### Which share of Cd replaced by Zn brings CdO (P6_3/mmc) to the target volume per atom?

The aim is to find the share of Cd replaced by Zn at which CdO (P6_3/mmc) reaches a volume per atom of 13.42 Å³, to within 0.20 Å³. We use PBEsol calculations, run in the unnamed plane-wave code. Calculations are only available at the following settings: 0, 16.7, 50, 83.3 and 100 %.

The first run, at 100 %, gives 11.30 Å³. A first run at the outermost setting gave a value that was too low. The only way to go from there is toward the other end, so we tried 50 % next and got 13.43 Å³. That is within the tolerance, so the search stops here. If we interpolate between the runs, the value of exactly 13.42 Å³ lies at about 50.2 %.